Finding the biaxial strain in the (010) plane that gives ZrHf2Al (Pmm2) the wanted Fermi velocity

We look for the biaxial strain in the (010) plane at which ZrHf2Al (Pmm2) has a Fermi velocity of 2.98 ×10⁵ m/s, within 0.01 ×10⁵ m/s, and run r2SCAN calculations in VASP to find it. The crystal structures used here are relaxed beforehand with PBEsol. Only -1.6, -0.8, 0, +0.8 and +1.6 % are available as settings for the runs.

At 0 %, the first calculation yields 2.83 ×10⁵ m/s. Since the value is too low and one point gives no direction, we add a run at -0.8 %, which yields 2.78 ×10⁵ m/s. A straight line through the last two points meets the target at roughly +2.40 %. At +1.6 %, the nearest setting, we get 2.98 ×10⁵ m/s. With this result inside the tolerance, the search is complete.

All runs from this page appear in the following table in the order in which they were made.

\begin{tabular}{lr}
\hline
strain (\%) & mean Fermi velocity (×10⁵ m/s) \\
\hline
0 & 2.83 \\
-0.8 & 2.78 \\
1.6 & 2.98 \\
\hline
\end{tabular}